Tuning the transverse speed of sound of NaInO2 (R-3m) through the biaxial strain in the (0001) plane

Here the task is to find which biaxial strain in the (0001) plane gives NaInO2 (R-3m) a transverse speed of sound of 3.152 km/s, within 0.010 km/s, and PBEsol calculations in Quantum ESPRESSO 7.5 do the work. Now, runs can be done at 0, +1.2, +2.4 and +3.6 %, but not at any other setting.

Beginning at 0 %, the result is 3.215 km/s. The first run lay at the limit of the available settings, and its value is too high. Of the settings left, +1.2 % is taken next. The result is 3.173 km/s.

The step was in the right direction but too small. At +2.4 %, further on, we get 3.125 km/s. What we end up with is a target, 3.152 km/s, caught between +1.2 % and +2.4 %, two adjacent settings whose results both miss it by more than the tolerance. Of the two, +1.2 % comes closer, giving 3.173 km/s, and a linear estimate between them places the target at about +1.7 %.